Exercise: setting the density of HfTiPb2O6 (P4mm) by changing the strain along [001] under uniaxial stress

In this exercise, we look for the strain along [001] under uniaxial stress at which HfTiPb2O6 (P4mm) has a density of 9.259 g/cm³, to within 0.005 g/cm³. The calculations use PBEsol in VASP 6.6.1. The available runs cover -1, -0.5, 0, +0.5 and +1 %, and no other settings.

The calculation at 0 % comes out at 9.215 g/cm³.

At this point the result is too low, and stretching a crystal usually lowers its density. The search therefore continues with -1 %, which yields 9.261 g/cm³.

We are within the tolerance now, so the search stops here after two runs.